## Looking through crystals that contain oxygen for a given density

So here's the problem: of 8 crystals that contain oxygen, which one has a density of 9.502 g/cm³, to within 0.200 g/cm³? We'll compute the density one candidate at a time, with SCAN+rVV10 in VASP. The table gives the mean atomic mass for each candidate, which we have already.

| candidate | structure | mean atomic mass (u) |
|---|---|---|
| SnO2 | I4_1/amd | 50.2 |
| CsNbO3 | P4mm | 54.8 |
| TiTaPb2O6 | P4/mmm | 73.9 |
| SrPbO2 | Pmc2_1 | 81.7 |
| LiAlO2 | I4_1/amd | 16.5 |
| Bi2TeO2 | I4/mmm | 115.5 |
| Mg2SiGeO6 | C2/m | 24.5 |
| ScBO3 | R-3c | 20.8 |

Earlier results for crystals that contain oxygen show that those with a higher mean atomic mass mostly have a higher density. That gives us a way to choose the next candidate.

1. The first candidate is SnO2, which gives 6.160 g/cm³.
2. Since that's too low, we look for a higher mean atomic mass. For SrPbO2 the mean atomic mass is 81.7 u, and the result is 7.771 g/cm³.
3. A straight line through the last two results puts the target at a mean atomic mass of about 115.5 u. Of the crystals left, Bi2TeO2 comes nearest with 115.5 u, and it gives 9.551 g/cm³.

This result falls within the tolerance, which makes this crystal the one being looked for.